**Dependence of the volume per atom of Co (fcc) on biaxial strain in the (001) plane**

The target is a volume per atom of 10.74 Å³ for Co (fcc), to within 0.02 Å³. The setting varied is biaxial strain in the (001) plane, and each run uses r2SCAN in VASP. Calculations are available only at the following settings: -2.4, -1.2, 0, +1.2 and +2.4 %.

A first calculation at 0 % returns 10.85 Å³. Given that stretching a crystal usually gives it more volume, and that the present result is too high, the search continues with -2.4 %. The value there is 10.62 Å³.

Drawing a straight line through the two latest results puts the target near -1.1 %. At -1.2 %, the nearest setting, the result is 10.74 Å³. With that, the result lies within the tolerance, and the search stops after three runs.